Search among crystals that contain platinum for a specified value of the maximum atomic spin moment

Which of 10 crystals that contain platinum has a maximum atomic spin moment of 2.58 μB, to within 0.10 μB, is determined by calculating one candidate after another with PBEsol in GPAW. Values of mean nearest-neighbour distance from earlier calculations are given below for all candidates.

| candidate | mean nearest-neighbour distance (Å) |
|---|---|
| MnAlPt2 (Heusler) | 2.65 |
| MnNiPdPt (Pmmm) | 2.64 |
| Al6Co2NiCuPt2 (Pmm2) | 2.50 |
| Co6NiPt (P4/mmm) | 2.47 |
| MnFeNi5Pt (P4/mmm) | 2.51 |
| Al7Co3Ni2Pt2 (P2/m) | 2.49 |
| Ni3Pt (Cmmm) | 2.54 |
| Fe2Ni2PdPt3 (Pmmm) | 2.63 |
| MnAlAgPt (F-43m) | 2.68 |
| Fe2CoPt (I4/mmm) | 2.58 |

In earlier results for crystals that contain platinum, the mean nearest-neighbour distance and the maximum atomic spin moment mostly increase together. This relation, limited to crystals that contain platinum, served as a guide in the search.

1. For Ni3Pt, the first candidate, the maximum atomic spin moment is calculated to be 0.80 μB.
2. With the result below the target, MnAlPt2 is selected next for its larger mean nearest-neighbour distance of 2.65 Å. This yields 3.59 μB.
3. The straight line through the latest two results reaches the target near a mean nearest-neighbour distance of 2.61 Å. Fe2Ni2PdPt3, whose mean nearest-neighbour distance of 2.63 Å is the closest of the remaining candidates, is calculated next and gives 3.09 μB.
4. With the result above the target, Fe2CoPt is selected next for its smaller mean nearest-neighbour distance of 2.58 Å. This yields 2.65 μB.

This is within the tolerance of the target, 2.58 μB, and this crystal is therefore identified as the one sought. The search ended after four runs.